The question is at which pressure the lattice parameter a of Cs4TiGeCl12 (R-3m) reaches 6.9477 Å, within 0.0400 Å. I answered it with SevenNet-0 calculations in SevenNet. Keep in mind that runs are only possible at 0, 2, 4 and 8 GPa, so the answer has to be one of those settings.

First run: 0 GPa, giving 7.4947 Å. The current value is too high, and pressure usually shortens the lattice parameters. That makes 2 GPa the sensible next step. It gave 7.1234 Å. Right direction, not enough distance. Going further to 8 GPa gives 6.7093 Å. From the last two runs, a linear estimate gives about 4.5 GPa. The next run is at 4 GPa, the closest setting available, and it gives 6.9373 Å. That sits within the tolerance of the target, so no further runs are needed. Total: four runs.